I want the share of Bi replaced by Y at which BiSe (rock salt) has a mean nearest-neighbour distance of 2.94 Å, to within 0.01 Å. The runs are PBEsol calculations in VASP 6.6.1. Runs are possible at 0, 25, 50, 75 and 100 % only, so I have to work with those points.

Starting point: 100 %, giving 2.85 Å. My first run was at one end of the range of settings, and its value came out too low. That leaves only settings on one side, so I ran 50 % next. It gives 2.95 Å. That is within the tolerance, so I stop here after two runs.